What strain along [001] under uniaxial stress brings TiSi3O8 (P-4m2) to the wanted band gap

We look for the strain along [001] under uniaxial stress that brings the band gap of TiSi3O8 (P-4m2) to 4.77 eV, allowing a deviation of 0.01 eV. Each run uses r2SCAN in VASP 6.6.1. Calculations can only be carried out at the following settings: -1, 0, +1 and +2 %.

Starting at +2 %, we obtain 4.61 eV. Next comes +1 %, which gives 4.67 eV. It is chosen because the first run, made at the extreme setting, gave a value that was too low, so only settings on the opposite side are left to try. From a straight line through the two latest points, the target should be near -0.7 %. At -1 %, the nearest possible setting, we get 4.77 eV. No more runs are needed, since this result is within the tolerance of the target.